Matching a wanted band gap across crystals that contain lead

Among 15 crystals that contain lead, the aim is to find a crystal with a band gap of 1.72 eV, within 0.10 eV. Each candidate is calculated in turn, using PBEsol in VASP.

Each candidate's formation energy has been calculated before, and the table below summarizes these results.

| candidate | formation energy (eV/atom) |
|---|---|
| TiRu2PbO6 (R3) | -1.4734 |
| SrNiWPbO6 (F-43m) | -1.9602 |
| CuPb2TeO6 (Fm-3m) | -1.0121 |
| WGe2PbO8 (Cmm2) | -1.5871 |
| K4PbI6 (Pbam) | -1.3854 |
| SrFePbBiO6 (F-43m) | -1.5188 |
| CdPb3Te4 (Pm-3m) | -0.3214 |
| GePb2Se3 (P-3m1) | -0.4198 |
| MoSnPbO6 (P312) | -1.7193 |
| PbTe (rock salt) | -0.3749 |
| Sr2ZrTi2SnPb2O12 (I4mm) | -2.6383 |
| BaSrTiPbO6 (F-43m) | -2.4878 |
| ZrTaPb2O6 (Fm-3m) | -2.3416 |
| SrHf2PbO6 (P-6m2) | -2.6241 |
| Y2SnPbO6 (R32) | -2.3501 |

Since, among crystals that contain lead, the band gap has mostly been smaller where the formation energy is higher, the workflow takes this into account when choosing the next candidate.

For TiRu2PbO6, the first crystal calculated, the band gap is 0.00 eV. The result falls short of the target, so the search moves to Sr2ZrTi2SnPb2O12, whose formation energy of -2.6383 eV/atom is lower. It gives 1.78 eV. At 1.78 eV, the value for Sr2ZrTi2SnPb2O12 satisfies the target of 1.72 eV, so the search stops here after two runs.